Screening crystals that contain gallium by band gap

Which of 14 crystals that contain gallium reaches a band gap of 1.63 eV, within 0.10 eV? We answer by computing candidates in turn with PBE0@PBE in GPAW 26.7.0. All structures had been relaxed with PBE before these calculations.

Each candidate is listed with its known mean atomic mass.

| candidate | structure | mean atomic mass (u) |
|---|---|---|
| Al2GaB3P3N3 | P31m | 24.3 |
| Na2LiGaAs2 | Cmce | 45.4 |
| GaP | zinc blende | 50.3 |
| AlGa5N6 | P31m | 38.3 |
| AlGa3In4N8 | P-4 | 50.5 |
| Mg2Ga2O5 | P2_1/m | 29.8 |
| GaAlN2 | R3m | 31.2 |
| GaB2P3 | I-4m2 | 30.7 |
| AlGa2P2N | Imm2 | 40.4 |
| Ga4Tl4Te6SeS | Amm2 | 123.3 |
| AlGa4SbP4 | Cm | 55.2 |
| AlGa5P6 | R3 | 46.8 |
| GaInP2 | R3m | 61.6 |
| GaN | wurtzite | 41.9 |

Previous results on crystals that contain gallium indicate that the band gap is mostly smaller where the mean atomic mass is higher. The search relies on this trend.

The first candidate is GaB2P3. Its band gap comes out as 1.87 eV.

The result is too high. We therefore pick a crystal with a higher mean atomic mass: AlGa5N6, at 38.3 u. It gives 4.00 eV.

The result for AlGa5N6 moved away from the target, against the rule of thumb. The mean atomic mass is therefore not the only factor. The search continues. Since the value is above the target, we try GaInP2, with a higher mean atomic mass of 61.6 u. This gives 1.85 eV.

The value lies above the target, so we move to a higher mean atomic mass. Ga4Tl4Te6SeS has 123.3 u and gives 1.64 eV.

It matches 1.63 eV within the tolerance. The search ends after four runs.